Goal: among 13 crystals that contain tin, find one with a formation energy of −1.867 eV/atom (tolerance 0.100 eV/atom). Each candidate is calculated separately in VASP at the LAK level. Earlier calculations give the volume per atom of each candidate:

```
candidate	structure	volume per atom (Å³)
Sc2ZnSnN4	Pm	14.47
MgSnN2	P3m1	14.22
BaTiSnPbO6	Pm	13.75
HfNiSn	half-Heusler	19.50
HfTiSn2O6	Amm2	13.89
GeSnO4	Cmmm	10.86
Ge4Sn3Pb	Amm2	31.59
GeSnO4	F-43m	24.86
SiSn	NiAs type	23.31
SnO2	fluorite	11.07
Cd4SiSnO8	P2/m	12.25
SnPbSb2Cl2O4	Amm2	19.56
SiGeSn2	R3m	29.74
```

Among crystals that contain tin, a larger volume per atom mostly goes with a higher formation energy, according to earlier results. The choice follows this.

First candidate: SnO2, with a formation energy of −1.705 eV/atom.

Since the value is too high, a crystal with a smaller volume per atom is chosen next. This is GeSnO4 (Cmmm), with 10.86 Å³, and it gives −1.916 eV/atom.

That matches. Search done after two runs.